Which of 13 crystals that contain ruthenium has a density of 6.1 g/cm³, within 0.3 g/cm³, is examined here with PET-OMat-S in UPET 0.3.1, the density being calculated for one candidate at a time.

The following table gives the mean atomic mass of every candidate, which is known in advance.

```
candidate,mean atomic mass (u)
Hf3Ru3BiAs2 (P3),133.06
Ir3RuSi8 (C2/m),75.20
SrRuO3 (P4/mmm),47.34
Pt5RuSiGe2 (Pm),138.87
Fe2PtRu (P4/mmm),101.96
Ni3PdRu4Si4 (Pm),66.59
NiRu5 (Pmn2_1),94.01
HfTaRu4Si4 (P4/mmm),87.61
Li3PdRu3O8 (R-3m),37.23
CoNi2Ru (P-6m2),69.35
Zn2Fe3RuGe2 (I4mm),68.08
CoRuSi2 (P2_1),54.04
NbRu (CsCl type),96.99
```

For crystals that contain ruthenium, it is known from earlier results that the density is mostly higher where the mean atomic mass is higher. This relation served as a guide in the search.

Calculation of NiRu5 as the first candidate yields 11.7 g/cm³. The result lies above the target. Accordingly, Li3PdRu3O8, whose mean atomic mass of 37.23 u is lower, is calculated next and gives 6.0 g/cm³. This crystal meets the target within the tolerance and is thus the one being looked for.